**Pressure required for a target lattice parameter c in Li2BiSbS4 (Pmma)**

This record addresses the following question: at which pressure does the lattice parameter c of Li2BiSbS4 (Pmma) reach 10.998 Å, within 0.004 Å? The answer is determined by calculations with LDA in SIESTA. Results exist for the settings 0, 0.5, 1 and 1.5 GPa only. Intermediate settings were not computed.

The search begins at 0 GPa, where the result is 11.054 Å.

As pressure usually shortens the lattice parameters, and the value obtained so far was too high, the search continued with 1 GPa. The result was 11.000 Å. As the result falls within the tolerance, the search is complete.